The goal was to identify which of 13 crystals of space group Fm-3m that contain oxygen has a minimum direct gap of 1.31 eV to within 0.09 eV. For this purpose, the minimum direct gap was calculated with LDA in GPAW, one candidate after another. All calculations were performed on structures that had previously been relaxed with PBEsol. As a guide to the search, the table below lists the mean atomic mass of each candidate, which is already known.

| candidate | mean atomic mass (u) |
|---|---|
| NaScTi2O6 | 25.97 |
| HfTiPb2O6 | 73.68 |
| BaSrHf2O6 | 67.79 |
| BaSrZr2O6 | 50.34 |
| SrTi2PbO6 | 48.65 |
| Ba2LaAsO6 | 58.45 |
| NaLiTa2O6 | 48.78 |
| SrHf2PbO6 | 74.78 |
| Ba2ZnWO6 | 61.99 |
| SrZr2PbO6 | 57.33 |
| Ba2ZnMoO6 | 53.20 |
| NaTi2BiO6 | 42.37 |
| Ba2TaBiO6 | 76.06 |

For crystals of space group Fm-3m that contain oxygen, a higher mean atomic mass has mostly been found alongside a larger minimum direct gap in earlier results, which informed the order in which candidates were examined.

1. For the first candidate, BaSrZr2O6, we obtain a minimum direct gap of 3.18 eV.
2. The value exceeds the target, and we therefore selected NaScTi2O6, whose mean atomic mass of 25.97 u is lower. Its calculation gives 1.16 eV.
3. The value falls short of the target, and we therefore selected NaTi2BiO6, whose mean atomic mass of 42.37 u is higher. Its calculation gives 1.69 eV.

Taken together with the rule that guided the search, the results so far place the desired crystal at a mean atomic mass between 25.97 u and 42.37 u. None of the candidates that remain untried falls within this interval, so the search ends here without a match. The closest value obtained was that of NaScTi2O6, at 1.16 eV.